I need the share of Cu replaced by Ag at which Sc2AlCu (Heusler) has a volume per atom of 18.094 Å³, with a tolerance of 0.070 Å³. To find it I ran LDA calculations in VASP 6.6.1 at several settings. Only the following settings can be run: 0, 25, 50, 75 and 100 %.

The first run, at 0 %, gives 17.452 Å³. I began at one end of the available settings. The value was too low, so the only settings left to try were on one side, and I continued with 50 %. It gave 18.121 Å³. That meets the target within tolerance. I ended the search after two runs. By interpolation, the setting for exactly 18.094 Å³ is close to 48.0 %.